# A target ionisation energy among films with (010) faces

Among 13 films with (010) faces, we look for one with an ionisation energy of 5.69 eV within 0.10 eV. PBEsol calculations in GPAW handle one candidate after the other. The following table lists the band gap for each candidate, taken from earlier calculations.

| candidate | crystal structure | film | band gap (eV) |
|---|---|---|---|
| TaAlO4(010) | Pbcn | 5.6 Å | 4.41 |
| Cd2SnO4(010) | Pbam | 10.0 Å | 0.71 |
| Cd3Se2S(010) | Imm2 | 12.7 Å | 1.23 |
| In4AsP3(010) | Cm | 10.5 Å | 1.18 |
| Al5InN6(010) | C2/m | 13.3 Å | 0.39 |
| Na2Ag3Cl5(010) | C2/m | 3.9 Å | 2.67 |
| AlGa2As3(010) | Imm2 | 6.0 Å | 0.20 |
| InTe(010) | C2/m | 8.8 Å | 0.51 |
| ZrGeO4(010) | Cmmm | 10.0 Å | 0.63 |
| Al3As2P(010) | Imm2 | 6.0 Å | 0.38 |
| Ge3Sn2Te3Se2(010) | Cm | 6.3 Å | 0.20 |
| Mg2SiO4(010) | Pbam | 8.8 Å | 3.65 |
| Ge2TeS(010) | Cm | 11.9 Å | 0.67 |

The search draws on a trend from earlier results: films with (010) faces with a larger band gap mostly have a higher ionisation energy.

1. First, we calculate Ge2TeS(010) and obtain 4.80 eV.
2. The result falls short of the target. We pick Na2Ag3Cl5(010), with a larger band gap of 2.67 eV, and obtain 5.66 eV.

The result falls within the tolerance of the target, so this crystal is the one sought, found after two runs.